We look for the strain along the line at right angles to a shortest lattice vector under uniaxial stress that gives NbReWS6 (single layer) a mean nearest-neighbour distance of 2.4072 Å, within 0.0005 Å. Each run is a PBE calculation in Quantum ESPRESSO 7.5. Runs were possible at a fixed set of settings only. These were -1, -0.5, 0, +0.5 and +1 %.

The first run is at 0 %. It gives 2.4119 Å. It is known that stretching a crystal usually moves its atoms apart. With the value too high, the search turns to -1 %. The result there is 2.4069 Å. That meets the target of 2.4072 Å, so the search is over. Between the runs, interpolation places the exact target of 2.4072 Å at around -0.940 %.